The aim is to find the pressure that brings the density of H2C11OF4 (P-1) to 2.303 g/cm³, to within 0.020 g/cm³. Each run is a calculation with rVV10 in Quantum ESPRESSO. Calculations are available only at 0, 2, 4 and 6 GPa.

A first run at 0 GPa yields 2.013 g/cm³. So far the value is too low. It is known that pressure raises the density, and this points to 4 GPa as the next setting. The calculation there gives 2.290 g/cm³. The result is within the tolerance, and with that the search is complete after two runs.